At which biaxial strain in the (0001) plane does the volume per atom of WMoS4 (R3m) reach 17.464 Å³, within 0.030 Å³? PBE+D3(BJ) calculations in VASP answer this. Calculations are available only at 0, +0.75, +1.5 and +2.25 %.

First run: 0 %, giving 17.270 Å³. The last result is too low. As stretching a crystal usually gives it more volume, the next candidate is +1.5 %, whose run gives 17.657 Å³.

A linear estimate through the last two points gives about +0.75 %, so the next run is at +0.75 %. It yields 17.463 Å³. The result meets the target of 17.464 Å³ within the tolerance. The search is complete.